Searching crystals of four elements for a target density

The goal is to find, among 14 crystals of four elements, one with a density of 2.442 g/cm³ ± 0.200 g/cm³. Each candidate is calculated with r2SCAN+D3(BJ) in the unnamed plane-wave code. Known values of the mean atomic mass for the candidates:

```
candidate,structure,mean atomic mass (u)
WMo2Te3Se3,Cm,110.6
LaBiS2O,P4/nmm,85.6
Cs2AuPCl6,P4/mmm,70.6
Sc2Bi2Te3Se3,Cm,112.8
Zn4SiGe3N8,P1,38.7
K4CdAsP,R3m,53.5
BiSbS2I2,Pmn2_1,108.1
SiGeSnN4,P2_1/m,39.4
Al2InAsN2,P3m1,45.3
TeH4CN2,P2_1/c,21.5
TiReW2S8,Pmm2,71.5
Sc2ZnSiO6,I4/m,27.9
Al2CuAgS4,I-42m,44.2
TaSnTe2Se2,Cm,118.8
```

For crystals of four elements, earlier results link a higher mean atomic mass to a higher density in most cases. This trend guides which candidate is tried next. We start with BiSbS2I2. Its density comes out as 5.859 g/cm³. Since the value is too high, we choose SiGeSnN4, whose mean atomic mass is lower at 39.4 u. The result is 5.077 g/cm³. Too high. The next candidate, TeH4CN2, has a lower mean atomic mass of 21.5 u and gives 2.486 g/cm³. This crystal matches the target of 2.442 g/cm³, and the search ends after three runs.